We want the pressure at which HgTe (rock salt) has a Fermi velocity of 8.20 ×10⁵ m/s, give or take 0.04 ×10⁵ m/s. The runs below use r2SCAN in GPAW. The choice is limited to 0, 1, 2, 3 and 4 GPa, so any answer has to be one of those.

At 0 GPa the result is 7.57 ×10⁵ m/s. Since the opening run sat at an extreme of the available settings and fell short, there is only one direction left to go. The next choice is therefore 2 GPa, which gives 7.98 ×10⁵ m/s.

Drawing a straight line through the last two points puts the target near 3.1 GPa. The closest setting I can use is 3 GPa, and it gives 8.17 ×10⁵ m/s. That is within the tolerance, so the search stops here.